We searched for the biaxial strain in its plane that brings the ionisation energy of WMo2S6 (single layer) to 6.266 eV within 0.006 eV, using HSE06 in VASP. The geometries come from an earlier PBE relaxation. Runs are available only at 0, +1.2, +2.4 and +3.6 %.

The run at +2.4 % comes first and gives 6.167 eV. That is too low, and one run does not show which way to go, so a second run follows at +3.6 %. It gives 6.100 eV. Wrong direction, so we switch to +1.2 % on the other side and obtain 6.247 eV. The last step went the right way but not far enough, so the next run is at 0 %. It gives 6.262 eV. This lies close enough to the target of 6.266 eV, and the search is complete after four runs.